**A crystal with the wanted band gap among crystals that contain nitrogen**

You want to know which of 13 crystals that contain nitrogen comes to a band gap of 0.473 eV, give or take 0.100 eV. I work through them one at a time with TPSS in VASP. For the structures, I rely on relaxations done with PBEsol before the present calculations. The mean atomic mass is known for all candidates, as listed below.

```json
[
  {"candidate": "Ti4CN3", "structure": "Cmmm", "mean atomic mass (u)": 30.7},
  {"candidate": "YSc2N3", "structure": "P-3m1", "mean atomic mass (u)": 36.8},
  {"candidate": "MgCd2N2", "structure": "I4/mmm", "mean atomic mass (u)": 55.4},
  {"candidate": "TiV2MoN4", "structure": "P-3m1", "mean atomic mass (u)": 37.7},
  {"candidate": "Sc2GaN3", "structure": "P-3m1", "mean atomic mass (u)": 33.6},
  {"candidate": "YSc5InN7", "structure": "Cm", "mean atomic mass (u)": 37.6},
  {"candidate": "CaZn2N2", "structure": "P-3m1", "mean atomic mass (u)": 39.8},
  {"candidate": "Ta2N", "structure": "I4_1/amd", "mean atomic mass (u)": 125.3},
  {"candidate": "Sc4InBN6", "structure": "Cm", "mean atomic mass (u)": 32.5},
  {"candidate": "NbN", "structure": "wurtzite", "mean atomic mass (u)": 53.5},
  {"candidate": "MgZnSi2N4", "structure": "Pc", "mean atomic mass (u)": 25.2},
  {"candidate": "MgAl4SnN6", "structure": "Cm", "mean atomic mass (u)": 27.9},
  {"candidate": "YIn3N4", "structure": "R-3m", "mean atomic mass (u)": 61.2}
]
```

Among crystals that contain nitrogen, a higher mean atomic mass mostly goes with a smaller band gap, according to earlier results. That guides which candidate I try. The first candidate is Sc4InBN6, with a band gap of 1.293 eV. Too high, so I move to a higher mean atomic mass. MgCd2N2 has 55.4 u and comes out at 0.000 eV. From the last two results, a straight line gives about 47.0 u for the mean atomic mass. I take NbN (53.5 u), the nearest candidate left, and get 0.000 eV. Too low, so I move to a lower mean atomic mass. TiV2MoN4 has 37.7 u and comes out at 0.000 eV. The result falls short, so a crystal with a lower mean atomic mass comes next. For Sc2GaN3 (33.6 u) I get 0.806 eV. That is too high, so I take a crystal with a higher mean atomic mass next: YSc5InN7, whose mean atomic mass is 37.6 u. It gives 0.445 eV. This lies within the tolerance, so the search ends with this crystal after six runs.